Among 12 crystals that contain vanadium, which one has a formation energy of -0.645 eV/atom, within 0.080 eV/atom? I find out with PBE calculations in VASP, one crystal at a time.

The table below lists the mean nearest-neighbour distance of each candidate, taken from earlier calculations.

```
candidate          mean nearest-neighbour distance (Å)
VCoSi (Pnma)                                     2.334
VCo2Ni2Si3 (Pm)                                  2.294
Zr2HfVN4 (Pmm2)                                  2.210
HfVO4 (P-42_1m)                                  1.955
ScNbVMo (Pm)                                     2.711
TaVFe2O8 (Amm2)                                  1.816
TaVIn2O8 (Amm2)                                  1.845
ZrHfV2H8 (R-3m)                                  1.891
V2O3 (R-3m)                                      1.775
VCrTe3 (R-3)                                     2.745
V4InC3 (P6_3/mmc)                                2.154
NbV2MoO8 (Pmmm)                                  1.977
```

For crystals that contain vanadium, a larger mean nearest-neighbour distance has mostly gone with a higher formation energy in earlier results, and this guides my choice.

I start with NbV2MoO8. The calculation gives -2.280 eV/atom. Since the value is too low, I move to VCoSi, whose mean nearest-neighbour distance is larger at 2.334 Å. The result is -0.602 eV/atom. With this result I have found the crystal I was looking for.